The lattice parameter c of ZrSeS (C2/m) should come to 6.393 Å, within 0.002 Å. The share of S replaced by N that achieves this is sought with PET-OMat-S+D3(BJ) in UPET 0.3.1. The available settings are 0, 8.33, 12.5 and 25 %, and nothing in between can be run.

A first calculation at 12.5 % returns 6.367 Å. Below target. A second run at 8.33 % is needed to see the direction, and it gives 6.381 Å. The change helped but did not suffice. At 0 %, further along, the value is 6.392 Å. This lies within the tolerance. Done in three runs.